Tuning the volume per atom of GaAlAs2 (P3m1) through the share of Ga replaced by B

The volume per atom of GaAlAs2 (P3m1) should come to 19.10 Å³, within 0.30 Å³. I searched for the share of Ga replaced by B that does this, using SevenNet-0 in SevenNet 0.13.0. Keep in mind that the settings are limited to 0, 33.3, 66.7 and 100 %.

I began with a run at 66.7 %. It came out at 20.02 Å³. That is too high. One run doesn't tell which way to go, so I ran a second one at 0 %. It gave 23.70 Å³.

The last step moved away from the target. Next was 100 %, in the other direction. That gave 18.31 Å³. The search ends without a match. The target of 19.10 Å³ lies between the results for 66.7 % and 100 %, which are neighbouring settings. Both miss the tolerance. 100 % comes closest, with 18.31 Å³. A line between the two points gives about 85 %.